This search looks for the share of Ca replaced by Sr that brings the Debye temperature of Ca3SbN (Pm-3m) to 438 K. A deviation of up to 5 K is accepted. All runs use PET-OMAD-S in UPET 0.3.1. Calculations could be carried out at 0, 33.3, 66.7 and 100 % and at no other settings.

Run one is at 33.3 %, with a result of 383 K.

This is too low. One run does not show which direction to go, so a second run is made at 66.7 %. It gives 340 K.

The last step went the wrong way. The next run is at 0 %, on the other side. It gives 435 K.

The result falls within the tolerance. In total, the search took three runs.

For reference, every run from this screening is given below. The rows follow the order of execution.

| share replaced (%) | elastic Debye temperature (K) |
|---|---|
| 33.3 | 383 |
| 66.7 | 340 |
| 0 | 435 |